Among 14 selenium vacancies in crystals that contain selenium, one with a defect formation energy of 1.50 eV, within 0.07 eV, is sought. Candidates are calculated one at a time with rev-vdW-DF2 in Quantum ESPRESSO. The maximum shift of a host atom of each candidate is known from earlier calculations:

```
candidate   crystal structure                                                                  defect  max. shift of a host atom (Å)
WMo3Te6Se2               Pmm2                                            Se vacancy, cell of 23 atoms                            0.1
TaNbSeS3                 P3m1                                            Se vacancy, cell of 23 atoms                            0.4
GaInSe2                  P3m1                              Se vacancy (site 4 of 4), cell of 31 atoms                            0.3
MoTeSe                  P-6m2                                            Se vacancy, cell of 23 atoms                            0.0
TiMoTe3Se                P3m1                                            Se vacancy, cell of 23 atoms                            0.9
MoSe2                P6_3/mmc  Se vacancy, +3.6% biaxial strain in the (0001) plane, cell of 23 atoms                            0.0
NbWTe2Se2                P3m1                             Se vacancy (next to 3 Nb), cell of 23 atoms                            0.4
GeBiSbSe4                 R3m                             Se vacancy (next to 3 Sb), cell of 27 atoms                            0.1
MoSeS                  P6_3mc                                            Se vacancy, cell of 23 atoms                            0.0
TiWSe4                  P-6m2                             Se vacancy (next to 3 Ti), cell of 23 atoms                            0.7
Mo2TeSe3                 P3m1                              Se vacancy (site 1 of 3), cell of 23 atoms                            0.0
NbMoSe2S2                P3m1                              Se vacancy (site 2 of 4), cell of 35 atoms                            0.1
WMo3Se8                 P-6m2                              Se vacancy (site 1 of 4), cell of 35 atoms                            0.1
Mo2Se3S                  C2/m                              Se vacancy (site 3 of 3), cell of 23 atoms                            0.1
```

Among selenium vacancies in crystals that contain selenium, those with a larger maximum shift of a host atom have mostly had a lower defect formation energy in earlier results, and the choice of candidates follows this. First candidate: the Se vacancy in Mo2Se3S, giving 2.97 eV. Too high. Next is the Se vacancy in TiWSe4, whose maximum shift of a host atom is larger at 0.7 Å, giving 1.49 eV. This crystal meets the target 1.50 eV within the tolerance and ends the search after two runs.